For LiInO2 (I4_1/amd), which pressure gives a band gap of 3.5 eV? Within 0.1 eV is close enough. Calculations with HSE06@PBE in GPAW 26.7.0 will tell. Structural relaxation was done first, with PBEsol, not with the method used for the values here. Calculations can be run at 0, 5, 10 and 20 GPa, and at no other setting.

The first run is at 0 GPa. It gives 3.3 eV.
Starting at an extreme setting gave a value that was too low. Only one direction is now open. The next run uses 5 GPa and returns 3.5 eV.
That is close enough to 3.5 eV. The search stops after two runs.